We seek the share of P replaced by As at which GaInP2 (Pmc2_1) has a lattice parameter b of 7.16 Å (tolerance 0.01 Å). The lattice parameter b is calculated with PBE, using VASP. Restrict the search to 0, 25, 50, 75 and 100 %, since these are the only settings at which runs can be carried out.

At 75 % the result is 7.23 Å. This is too high, and one run does not show which way to go, so a second run is made at 50 %. It gives 7.15 Å. This is within the tolerance of the target, so the search ends here.